At which biaxial strain in the (10-10) plane does the mean nearest-neighbour distance of SiC (wurtzite) reach 1.868 Å, to within 0.001 Å? Calculations with PET-OMat-S+D3(BJ) in UPET answer this. No setting other than -1, -0.5, 0, +0.5 and +1 % can be run.

Starting at 0 %, the value comes out at 1.879 Å. So far the result is too high. It is known that stretching a crystal usually moves its atoms apart. The search therefore moves to −0.5 %, which gives 1.874 Å.

The last two runs, joined by a straight line, point to about −1.10 %. The run is made at −1 %, the nearest setting, and gives 1.868 Å. The run at −1 % gives 1.868 Å, which meets the target of 1.868 Å.

All runs described above, in the order they were made:

| strain (%) | mean nearest-neighbour distance (Å) |
|---|---|
| 0 | 1.879 |
| −0.5 | 1.874 |
| −1 | 1.868 |